### Finding the pressure that gives TiTaO4 (P-4m2) a target change in volume per atom

At which pressure does the change in volume per atom of TiTaO4 (P-4m2) come to -3.09 %, within 0.40 %? To answer this, PBEsol calculations are run in the unnamed plane-wave code at several settings. Only the settings 4, 8, 12 and 16 GPa can be computed.

The search starts at 16 GPa, where the result is -6.87 %. Because the first run was made at an extreme setting and came out too low, every remaining choice lies on one side of it. The workflow therefore moves to 12 GPa, and this run returns -5.42 %. A straight line through the last two runs reaches the target at about 5.6 GPa. The nearest available setting is 4 GPa, which gives -2.05 %. A linear estimate from the last two results places the target near 6.5 GPa. The next run is therefore at 8 GPa, the closest setting available, and it gives -3.84 %. The search ends without a setting inside the tolerance. Between 4 GPa and 8 GPa, two adjacent settings, the result passes through -3.09 %, yet neither run is close enough. The nearer one is 8 GPa, giving -3.84 %, and a linear estimate puts the target at roughly 6.3 GPa.